# Search over biaxial strain in the (001) plane for a target minimum direct gap of CaSe (rock salt)

We look for the biaxial strain in the (001) plane that brings the minimum direct gap of CaSe (rock salt) to 4.914 eV, to within 0.010 eV, with GLLB-SC calculations run in GPAW 26.7.0. All crystal structures had been relaxed with PBEsol before these calculations. Runs can be done only at -1.2, 0, +1.2 and +2.4 %.

Starting point: 0 %, giving 4.872 eV. Since one run cannot tell which way raises the value, the next run is at -1.2 %, giving 4.754 eV.

Wrong direction. The run at +2.4 %, on the opposite side, gives 4.952 eV. The linear estimate from the last two runs is about +1.7 %, so the next run is at +1.2 %, the closest available setting: 4.912 eV. The result is close enough to 4.914 eV, and the search ends here.